Screening crystals of space group P2/c for a target minimum direct gap

Using VASP with mBJ, we calculate the minimum direct gap of 9 crystals of space group P2/c, one at a time, until one reaches 4.5 eV within 0.1 eV. All structures had been relaxed with PBEsol before these calculations.

The candidates and their known mean atomic mass are as follows.

<table>
<tr><th>candidate</th><th>mean atomic mass (u)</th></tr>
<tr><td>ZrTiO4</td><td>34</td></tr>
<tr><td>YNbO4</td><td>41</td></tr>
<tr><td>TaInO4</td><td>60</td></tr>
<tr><td>HfTiO4</td><td>48</td></tr>
<tr><td>HfGeO4</td><td>53</td></tr>
<tr><td>LuTaO4</td><td>70</td></tr>
<tr><td>YTaO4</td><td>56</td></tr>
<tr><td>ZrGeO4</td><td>38</td></tr>
<tr><td>MgWO4</td><td>45</td></tr>
</table>

We are guided by a trend from earlier results for crystals of space group P2/c: a higher mean atomic mass mostly comes with a larger minimum direct gap.

TaInO4 comes first, and its minimum direct gap is 5.4 eV. To bring the value down, the search moves to a lower mean atomic mass and takes MgWO4 (45 u), which gives 4.6 eV. With this result the crystal meets the target of 4.5 eV, and we stop after two runs.